### Dependence of the density of Ba2TiSnO6 (P4/mmm) on the biaxial strain in the (001) plane

Calculations with PBE, performed in VASP, are used to find the biaxial strain in the (001) plane at which Ba2TiSnO6 (P4/mmm) has a density of 6.667 g/cm³, allowing a deviation of 0.010 g/cm³. Calculations are available only at the settings -3, -2, -1 and 0 %.

At 0 %, the first calculation yields 6.414 g/cm³. At this stage the value was too low. It is known that stretching a crystal usually lowers its density. The search therefore turned to -2 %, and the result was 6.583 g/cm³. From the last two runs, a linear estimate puts the target at roughly -3.0 %. At -3 %, the nearest setting available, the result is 6.666 g/cm³. This is close enough to the target of 6.667 g/cm³, and the search stops.